Finding a target transverse speed of sound among crystals of space group Fd-3m that contain nitrogen

Search among 8 crystals of space group Fd-3m that contain nitrogen for a transverse speed of sound of 4.93 km/s, tolerance 0.06 km/s. Each candidate run separately with PET-OMat-S in UPET 0.3.1. The table lists the volume per atom for each candidate. These values come from earlier calculations.

\begin{tabular}{lr}
\hline
candidate & volume per atom (Å³) \\
\hline
Sn3N4 & 13.629 \\
YScN2 & 13.123 \\
Si3N4 & 8.433 \\
Hf3N4 & 13.287 \\
TiCrN2 & 9.145 \\
Ge3N4 & 10.238 \\
Zr3N4 & 13.727 \\
NbCrN2 & 9.875 \\
\hline
\end{tabular}

Among crystals of space group Fd-3m that contain nitrogen, earlier results link a larger volume per atom to a lower transverse speed of sound in most cases. The choice follows this.

First calculation, Si3N4: 7.94 km/s. The value is too high. With a larger volume per atom of 13.123 Å³, YScN2 is next and gives 4.97 km/s. The crystal we looked for is found. The search ends.